The search concerned TiPt3Se8 (C2/m): at which biaxial strain in the (100) plane would its strain normal to the plane be 3.9 %, within 0.4 %? It was carried out with rev-vdW-DF2 in VASP. Only the settings -2.4, -1.2, +1.2 and +2.4 % were open to calculation.

Starting at +1.2 %, the calculation gave -1.7 %.

The value obtained so far was too low. Since a crystal that is stretched in a plane usually gets thinner across it, the next run used -2.4 %, which gave 4.2 %. Since the value was within the tolerance, the search concluded, having required two runs in all.